The band gap is calculated with PBEsol in VASP 6.6.1 for one candidate at a time, until one of 15 crystals that contain bismuth gives 0.824 eV within 0.100 eV. Structures relaxed beforehand with PBE were used.

Each candidate is listed below together with its known mean atomic mass.

```
candidate           mean atomic mass (u)
KZr2BiO6 (C2/m)                       53
KSrTiBiO6 (F-43m)                     48
ScTiBi2O6 (R3)                        61
Hg2BiBr (P3m1)                       173
NaBiO2 (P2_1/m)                       66
ScPb2BiO6 (Amm2)                      76
Au2BiSbTe4 (Cc)                      154
AlBiO3 (R3m)                          57
Al5BiSb4 (I-4m2)                      83
NaBiP2Se6 (P2_1)                      77
Al6BiSb5 (P-4m2)                      82
KSrHfBiO6 (F-43m)                     61
InGeBiTe4 (P2)                       130
Tl2BiSbTe4 (C2/m)                    156
LiHf2BiO6 (P4/mmm)                    67
```

Earlier results for crystals that contain bismuth show that those with a higher mean atomic mass mostly have a smaller band gap. This is used to guide the choice of candidates.

First, Au2BiSbTe4 is calculated. Its band gap is 0.000 eV. The result is too low. Al5BiSb4, whose mean atomic mass is lower at 83 u, follows and gives 0.828 eV. The search among the crystals ends here, since this one fulfils the condition.